# The share of Au replaced by Pd at which Au (fcc) reaches a target bulk modulus

Using PBEsol in VASP, we determine the share of Au replaced by Pd at which Au (fcc) attains a bulk modulus of 176.2 GPa, to within 1.0 GPa. We compute this quantity only at 0, 12.5, 62.5, 75 and 100 %.

We start at 75 % and obtain 198.1 GPa.

A second run at 62.5 % gives 195.0 GPa. It is needed because the first value is too high and one run does not show which way to move.

Since the step points in the right direction but is too small, the next run is at 12.5 %. It yields 179.9 GPa.

A straight line through the last two runs reaches the target at about 0 %. The nearest available setting, 0 %, gives 176.6 GPa.

The result meets the tolerance, and no further runs are needed.

The table below lists all runs described above in the order in which we performed them.

\begin{tabular}{lr}
\hline
share replaced (\%) & bulk modulus (GPa) \\
\hline
75 & 198.1 \\
62.5 & 195.0 \\
12.5 & 179.9 \\
0 & 176.6 \\
\hline
\end{tabular}